Calculations with mBJ, run in VASP, are used to find the biaxial strain in the (0001) plane that brings the minimum direct gap of MgSiN2 (P3m1) to 2.139 eV, allowing 0.008 eV either way. The structures used here come from an earlier relaxation with PBE, a different method from the one used for the values. Any answer has to come from a short list, since runs are available at 0, +0.5, +1 and +1.5 % and nowhere in between.

Starting at +0.5 %, we obtain 2.257 eV. This is above the target, but one run alone cannot say in which direction to move. A second run at 0 % gives 2.312 eV. If the last two results are joined by a straight line, the target lies at about +1.57 %. The nearest setting available, +1.5 %, gives 2.144 eV. Close enough to the target of 2.139 eV, that result ends the search.